The aim is to find the share of Ca replaced by Pb at which the Young's modulus of CaF2 (fluorite) reaches 87.1 GPa, within 2.0 GPa. This is determined by calculations with r2SCAN in VASP 6.6.1. Calculations are available only at the following settings: 0, 25, 50, 75 and 100 %.

The first run, at 75 %, gives 76.6 GPa.
The value is too low. One run does not indicate the direction, so a second run follows at 25 %, giving 98.3 GPa.
A straight line through the last two runs reaches the target at about 51 %. The nearest available setting is 50 %, which gives 87.1 GPa.
This is within the tolerance, and the search was stopped after three runs.